# Tuning the volume per atom of ZrTiSe4 (I-4m2) through the strain along [100] under uniaxial stress

To find the strain along [100] under uniaxial stress at which ZrTiSe4 (I-4m2) attains a volume per atom of 24.133 Å³, within 0.030 Å³, we performed a series of PET-MAD-S 1.6 calculations with UPET. Since runs are possible only at -1.5, 0, +1.5 and +3 %, the answer is restricted to these values.

We began at +3 %, where the calculation yields 24.785 Å³. It is known that stretching a crystal usually gives it more volume. As the current result was too high, this pointed to 0 % as the next setting, and the run there gave 24.299 Å³. A straight line through the last two results reaches the target at about -1.0 %. The nearest available setting is -1.5 %, which gives 24.121 Å³. This is close enough to the target of 24.133 Å³ to fall within the tolerance, which ended the search.

The following table reports each of these runs in turn, following the order in which they were performed.

| strain (%) | volume per atom (Å³) |
|---|---|
| 3 | 24.785 |
| 0 | 24.299 |
| -1.5 | 24.121 |